The aim is to find the pressure that brings the minimum optical phonon frequency of ZrO2 (fluorite) to 272.0 cm⁻¹ within 3.0 cm⁻¹. We calculate this with PET-OMAD-S in UPET 0.3.1. We compute this quantity only at 0, 4, 8, 12 and 16 GPa.

Starting at 0 GPa, we obtain a value of 241.6 cm⁻¹.
The search starts at one end of the range, where the value turns out too low. The remaining settings all lie on one side, and the run with 4 GPa returns 258.1 cm⁻¹.
From a linear estimate, the target lies at about 7.4 GPa. The nearest setting we can use is 8 GPa, and it yields 272.5 cm⁻¹.
This result lies within the tolerance, and the search ends.